Which of the films with (100) faces that contain oxygen has the wanted electron affinity

The task was to find a crystal with an electron affinity of 3.648 eV, within 0.090 eV, among 11 films with (100) faces that contain oxygen. Calculations used PBE in GPAW, one crystal after another. Before these calculations, the structures were relaxed with PBEsol.

Earlier calculations gave the band gap of each candidate. The table lists them.

```
candidate       crystal structure                     film  band gap (eV)
Hf3Sn2O10(100)                  –   9 Å, Sn at the surface            0.6
ZrSiO4(100)                 I-4m2                    7.4 Å            3.2
TiWO4(100)                   Imm2                    4.0 Å            0.4
Hf2SeO3(100)                    –  10 Å, Se at the surface            0.8
ZrHfO4(100)                  P2_1                   15.1 Å            3.4
MgHfTiO5(100)                C2/m                   10.0 Å            2.6
ZnO(100)                 P4_2/mnm                    8.3 Å            1.1
SnSiO4(100)                Pmn2_1                    8.9 Å            0.4
GaInO3(100)                     –  13 Å, In at the surface            1.9
ZrO2(100)                P4_2/nmc                    3.6 Å            3.4
Li2GeO3(100)               Cmc2_1                    9.6 Å            3.8
```

The choice followed earlier results for films with (100) faces that contain oxygen. In these, the electron affinity was mostly smaller where the band gap was larger.

1. The first candidate was Hf3Sn2O10(100). Its electron affinity came out as 4.926 eV.
2. This was too high. We picked MgHfTiO5(100), with a larger band gap of 2.6 eV. The result was 4.792 eV.
3. That was too high. So a crystal with a larger band gap came next: Li2GeO3(100), with 3.8 eV. It gave 2.320 eV.
4. The linear estimate gave a band gap of about 3.2 eV. ZrSiO4(100), at 3.2 eV, was the nearest candidate left. Its result was 2.620 eV.

The search ended without a match. The results so far and the search rule put the wanted band gap between 2.6 eV and 3.2 eV. No untried candidate lay in that range. The closest result was that of ZrSiO4(100), at 2.620 eV.